### Screening point defects in crystals that contain selenium for a given change in volume per atom

This section looks for a change in volume per atom of -0.60 %, within 0.10 %, among 12 point defects in crystals that contain selenium. We compute the change in volume per atom of each candidate separately, with PET-MAD-S 1.6+D3(BJ) in UPET. Earlier calculations provide the distance to the site's neighbours for each candidate, as listed in the table.

```
candidate    crystal structure                      defect  mean distance to neighbours (Å)
GaInSe2                    R3m  Te-doped, cell of 28 atoms                             2.78
ZrSeS                     C2/m  Br-doped, cell of 36 atoms                             2.84
Cd4Se3S                  P-43m   P-doped, cell of 32 atoms                             2.48
Zn2SeS                     R3m   P-doped, cell of 28 atoms                             2.28
WMo3Se5S3                 P3m1                     16.7% N                             2.08
Mo4Se5S3                  P3m1  As-doped, cell of 36 atoms                             2.56
Mo4Se3S5                  P3m1                      20% As                             2.60
Sb4Se3S3                P2_1/m                    12.5% Cd                             2.77
Mo4Se7S                   P3m1  Te-doped, cell of 36 atoms                             2.70
Sb2Se3                    Pnma  Cl-doped, cell of 40 atoms                             2.91
Zr2TiSe4S2                P3m1  Ta-doped, cell of 36 atoms                             2.59
Ga3AgAs2Se2              P-4m2  Al-doped, cell of 32 atoms                             2.43
```

Earlier work on point defects in crystals that contain selenium shows a trend. A larger distance to the site's neighbours mostly comes with a larger change in volume per atom. The next candidate is chosen with this in mind. We start with P-doped Cd4Se3S. The calculated change in volume per atom is 0.21 %. Since the result is too high, Al-doped Ga3AgAs2Se2 comes next. Its distance to the site's neighbours of 2.43 Å is smaller. The calculation gives -0.07 %. The last two results suggest, on a straight line, a distance to the site's neighbours of about 2.34 Å. So P-doped Zn2SeS comes next, with 2.28 Å. It gives -0.64 %. This is the crystal that was looked for. The search took three runs.